**Picking a crystal by its linear thermal expansion coefficient at 300 K from crystals of space group R3**

The question is which of 13 crystals of space group R3 has a linear thermal expansion coefficient at 300 K of 18.3 ×10⁻⁶/K, to within 0.5 ×10⁻⁶/K. To answer it, we calculate the linear thermal expansion coefficient at 300 K candidate by candidate, using PET-OMAD-S in UPET.

From earlier calculations we already know the shear modulus of each candidate. Here they are:

| candidate | shear modulus (GPa) |
|---|---|
| MgZnGe2O6 | 78.8 |
| Ru4Si3Ge | 86.1 |
| Ba2SrAl3Si3H3 | 37.5 |
| Mg2SiGeO6 | 107.6 |
| MgCdGe2O6 | 73.0 |
| Co3PtSi4 | 82.6 |
| Ca3Ga3Ge2SnH3 | 30.7 |
| NaLiNb2O6 | 37.5 |
| Ni4Si3Ge | 35.3 |
| Co3PdSi4 | 90.0 |
| BaSr2Al3Si3H3 | 38.3 |
| Co3NiSi4 | 109.5 |
| Al3GaO6 | 133.3 |

We can use a trend seen in earlier results for crystals of space group R3. Those with a higher shear modulus mostly have a smaller linear thermal expansion coefficient at 300 K, which tells us where to look. For Al3GaO6, the first one we try, the linear thermal expansion coefficient at 300 K is 6.3 ×10⁻⁶/K. The value is below the target. We move to a lower shear modulus and pick BaSr2Al3Si3H3, with 38.3 GPa, which gives 14.9 ×10⁻⁶/K. To bring the value up, we go to a crystal with a lower shear modulus: Ca3Ga3Ge2SnH3, at 30.7 GPa. This gives 18.1 ×10⁻⁶/K. This crystal meets the target of 18.3 ×10⁻⁶/K, so no more candidates need to be checked. In total the search took three runs.